At which share of W replaced by Re does the lattice parameter a of W3MoO12 (P4mm) come to 5.384 Å, within 0.002 Å? I tried to answer this with MACE-MPA-0 calculations in MACE. I could only run the calculations at 0, 33.3, 66.7 and 100 %, so the answer has to come from those settings.

At 0 %, the result is 5.429 Å. At the edge of the available range, the first setting gives a value above the target. The search is thus restricted to one side. Setting 33.3 % is tried next and yields 5.411 Å.

Right direction, not far enough. The next run, at 66.7 %, gives 5.395 Å. Fitting a straight line to the last two runs points to about 90 %. The nearest setting, 100 %, gives 5.383 Å. That result lies within the tolerance, so four runs were all it took.